This section asks which strain along [001] under uniaxial stress gives YAlGaN3 (Cm) a band gap of 2.337 eV, within 0.010 eV, and answers it with PBE calculations in Quantum ESPRESSO 7.5. Calculations can be done at -1.5, -0.75, 0, +0.75 and +1.5 % and at no other setting.

At 0 %, the first run gives 2.431 eV. The value is too high. Since a single run does not show the direction, a second one follows at −1.5 % and gives 2.332 eV. The result lies close enough to 2.337 eV, so the search stops after two runs.